**Search of crystals that contain lead for a given mean nearest-neighbour distance**

Goal: among 12 crystals that contain lead, find one with a mean nearest-neighbour distance of 2.9972 Å, within 0.0400 Å. Mean nearest-neighbour distance is calculated one candidate at a time with MACE-MPA-0 in MACE 0.3.16.

Available beforehand: mean atomic mass for every candidate.

\begin{tabular}{lr}
\hline
candidate & mean atomic mass (u) \\
\hline
Sr2ZrPbO6 (Amm2) & 57.0 \\
BaSrZrPbO6 (P4\_2/mmc) & 61.9 \\
ZrTiPb2O6 (Pmm2) & 64.9 \\
PbZrO3 (P4mm) & 69.3 \\
LaHfAlPbO6 (F-43m) & 64.8 \\
TiSiPb2O6 (Fm-3m) & 58.6 \\
PbSbAsO6 (P312) & 55.5 \\
PbZrO3 (R3m) & 69.3 \\
CaTa2PbO6 (I-42m) & 70.5 \\
SnPbBiSbCl2O4 (Cm) & 79.2 \\
CdPb3 (Cu3Au type) & 183.5 \\
ScPb2SbO6 (P4/mmm) & 67.7 \\
\hline
\end{tabular}

For crystals that contain lead, a higher mean atomic mass has mostly gone with a larger mean nearest-neighbour distance in earlier results. That trend steers the selection.

1. The first crystal calculated is Sr2ZrPbO6, with a mean nearest-neighbour distance of 2.1858 Å.
2. Result too low. Next candidate CdPb3, mean atomic mass 183.5 u, higher than before. Result 3.4754 Å.
3. The result is above target, so SnPbBiSbCl2O4, with a lower mean atomic mass of 79.2 u, is next. It gives 2.4312 Å.

After three runs, the search stops here. The trend in the results and the search rule place the wanted mean atomic mass between 79.2 u and 183.5 u, and no untried crystal has a value there. The nearest was CdPb3's, at 3.4754 Å.